We want a mean nearest-neighbour distance of 2.026 Å for ScB2 (P6/mmm), within 0.001 Å. The setting to change is the strain along [1-100] under uniaxial stress. All runs are PBEsol calculations in VASP. The available settings are -1.5, -1, -0.5 and 0 %. Runs at any other setting are not possible.

Our first calculation is at -1.5 %. It yields 2.018 Å.

The last run gives a value that is too low. The next setting follows from the fact that stretching a crystal usually moves its atoms apart. It is -0.5 %, and it gives 2.033 Å.

We draw a straight line through the last two results. It meets the target near -0.97 %. We run at -1 %, the closest setting, and get 2.026 Å.

It is within the tolerance. So three runs were enough to reach the target.